## Searching among crystals of space group R-3m for a target longitudinal speed of sound

This section identifies a crystal among 11 crystals of space group R-3m whose longitudinal speed of sound equals 7.94 km/s within 0.20 km/s. Each candidate is calculated in turn with r2SCAN in VASP. The following table gives the known mean atomic mass of each candidate.

```
candidate,mean atomic mass (u)
LaTlSe2,125
AuSn,158
AuPt,196
ZrTaC2,74
Y2HfB6,47
LaTlTe2,150
AlCuO2,31
CoPdO2,49
CaGe2,62
YTlSe2,113
ScTlSe2,102
```

The choice of candidates follows a trend seen in earlier results for crystals of space group R-3m. In these, a higher mean atomic mass usually comes with a lower longitudinal speed of sound.

We start with LaTlTe2 and obtain a longitudinal speed of sound of 2.87 km/s. The value falls short of the target. We therefore choose AlCuO2, whose mean atomic mass is lower at 31 u, and obtain 7.76 km/s. The value matches the target of 7.94 km/s within the tolerance, so this crystal ends the search after two runs.